Minimum direct gap of Si4SnC5 (I-4m2) as a function of biaxial strain in the (001) plane

We asked at which biaxial strain in the (001) plane the minimum direct gap of Si4SnC5 (I-4m2) reaches 1.61 eV, to within 0.01 eV, and answered this with r2SCAN calculations in VASP. Before these calculations, the structures were relaxed with a different method, PBE. Only the settings -1.5, -0.75, 0, +0.75 and +1.5 % are accessible in these calculations.

We started at 0 %, which gives 1.57 eV. The value is below the target. Since one run alone cannot tell us which way to go, we tried +1.5 % next and obtained 1.53 eV.

A straight line through the last two runs reaches the target at about −1.50 %. The nearest available setting is −1.5 %, which gives 1.62 eV. With this, the target of 1.61 eV is met within the tolerance, and the search is finished after three runs.